A target band gap of 0.695 eV, with a tolerance of 0.020 eV, is set for Si4SnC5 (P3m1). The required strain along [11-20] under uniaxial stress is located by calculations with PBEsol in Quantum ESPRESSO 7.5. The available settings are limited to 0, +1.5, +3 and +4.5 %.

At 0 %, a value of 0.878 eV is obtained in the first run. The first run was made at one end of the available settings, and its value was too high. Only settings on one side remain, so +3 % was run next. It gave 0.703 eV. The target of 0.695 eV is thereby met within the tolerance. No further runs are needed.